Calculations with PBEsol, performed in VASP 6.6.1, are used to determine the share of Ga replaced by In at which Ga3AsP2 (Cmc2_1) attains a lattice parameter a of 12.4535 Å, within 0.0500 Å. No settings other than 0, 16.7, 66.7, 83.3 and 100 % are accessible to calculation.

The initial run is made at 0 % and gives 11.6447 Å.
The value from the first run was too low, and that run already used an extreme setting. So the search can only go one way. 66.7 % comes next and gives 12.2854 Å.
Drawing a straight line through the two latest results gives about 84 % for the target. The run is made at 83.3 %, the nearest available setting, and yields 12.4379 Å.
As this is within the tolerance of the target value, no further runs were made. The search required three runs.

All calculations described above are summarized below in chronological order.

\begin{tabular}{lr}
\hline
share replaced (\%) & a (Å) \\
\hline
0 & 11.6447 \\
66.7 & 12.2854 \\
83.3 & 12.4379 \\
\hline
\end{tabular}